Finding the pressure that gives Au2S (Pn-3m) a chosen elastic constant C12

We want to find the pressure at which Au2S (Pn-3m) has an elastic constant C12 of 91 GPa, with a tolerance of 1 GPa. To do this, we run PBEsol calculations in VASP at several settings. Runs were not possible at arbitrary settings. We could use 0, 1, 2 and 4 GPa and no others.

To start, we try 0 GPa, which gives 80 GPa.
With the starting setting at one extreme and its result too low, the remaining options all lay in one direction. Following that direction, 2 GPa was run next and gave 91 GPa.
The value is within the tolerance, which completes the search after two runs.